A computational search of germanium-doped crystals for a specified change in volume per atom

Using PBEsol in the unnamed code, we calculate the change in volume per atom of 12 germanium-doped crystals in sequence until one reaches 0.814 % within 0.030 %.

The candidates and their distance to the site's neighbours, as obtained in earlier calculations, are:

| candidate | crystal structure | defect | mean distance to neighbours (Å) |
|---|---|---|---|
| Mg2Al3GaO8 | R-3m | Ge-doped, cell of 28 atoms | 2.0535 |
| AlPt3 | Cu3Au type | Ge-doped, cell of 32 atoms | 2.7613 |
| TiFe4Si3 | P4/mmm | Ge-doped, cell of 32 atoms | 2.3988 |
| AlN | wurtzite | Ge-doped, +2.4% biaxial strain in the (0001) plane, cell of 72 atoms | 2.0253 |
| ZnSiSb2 | R3m | Ge-doped, cell of 52 atoms | 2.7174 |
| AlCo | CsCl type | Ge-doped, cell of 32 atoms | 2.4209 |
| Cu3PSe4 | I-42m | Ge-doped, cell of 32 atoms | 2.3979 |
| Cu2AgSn | Pmn2_1 | Ge-doped, cell of 32 atoms | 2.7333 |
| GaAlP2 | Pmc2_1 | Ge-doped, cell of 32 atoms | 2.4186 |
| Al5Mo | P6_322 | Ge-doped, cell of 36 atoms | 2.7796 |
| ZnS | R3m | Ge-doped, cell of 40 atoms | 2.4245 |
| AlGa7As8 | Pm | Ge-doped, cell of 32 atoms | 2.4174 |

Prior data on germanium-doped crystals link a larger distance to the site's neighbours with a smaller change in volume per atom in most cases. This relation directs the search.

1. For Ge-doped ZnSiSb2, the first candidate, the change in volume per atom comes out as 0.268 %.
2. Since the value lies below the target, we choose Ge-doped ZnS, a crystal with a smaller distance to the site's neighbours (2.4245 Å). It returns 0.787 %.

This crystal meets the target of 0.814 % within the tolerance, so the search stops here.